The question is which of 13 crystals that contain arsenic has a Debye temperature of 328.4 K, within 10.0 K. We calculate the Debye temperature for one candidate at a time, with PBE+D4 in CP2K 2026.2.

We already know the mean atomic mass of all candidates, as listed here.

```
candidate    structure  mean atomic mass (u)
Al3InSb2As2       Amm2                    74
Al2AsP             R3m                    40
Al3BSb2As2        Amm2                    61
In4SbAsP2        P-4m2                    90
In3SbAsP            Cm                    95
AlBBiAs           P3m1                    80
AlIn2AsP2         P3m1                    66
In3AsP2          I-4m2                    80
Al2SbAs           P3m1                    63
InAs              Immm                    95
Al3AsP2          I-4m2                    36
In3AsP2           Imm2                    80
Al3AsP2           Imm2                    36
```

The choice is guided by earlier results for crystals that contain arsenic. In those, crystals with a higher mean atomic mass mostly show a lower Debye temperature. We begin with Al3InSb2As2. Result: 289.4 K. That is too low, so a crystal with a lower mean atomic mass is next: AlIn2AsP2, with a mean atomic mass of 66 u. It gives 316.4 K. The value falls short of the target. A candidate with a lower mean atomic mass is Al2SbAs (63 u), and its result is 324.2 K. This crystal is therefore the one we were looking for, and the search ends after three runs.